**Sn2TeS (single layer): adjusting biaxial strain in its plane to reach a required ionisation energy**

At which biaxial strain in its plane does the ionisation energy of Sn2TeS (single layer) reach 4.30 eV, within 0.02 eV? This is answered by calculations with PBEsol in Quantum ESPRESSO 7.5. The crystal structures were relaxed beforehand with PBE. Only the settings 0, +1, +2 and +4 % can be computed.

At +4 %, the starting point, the result is 4.59 eV.

An extreme setting was used first, and the value it produced is above the target. Because no setting lies further out, the search proceeds inward to +1 %, which gives 4.30 eV.

Since this value is within the tolerance, no further run is needed. In total, the search took two runs.